For Si3GeO8 (P3), the pressure that gives a lattice parameter a of 4.7812 Å, within 0.0100 Å, is sought with PBEsol calculations in Quantum ESPRESSO 7.5. Runs can be made at 0, 1.5, 3 and 6 GPa and at no other settings.

The search starts at 1.5 GPa and gets 4.9694 Å. Because pressure usually shortens the lattice parameters, a value that is too high points to 3 GPa. That setting gives 4.8915 Å.

On a straight line through the last two points, the target lies at about 5.1 GPa. A run at the nearest setting, 6 GPa, gives 4.7785 Å. That meets the target of 4.7812 Å within tolerance. The search stops here, after three runs.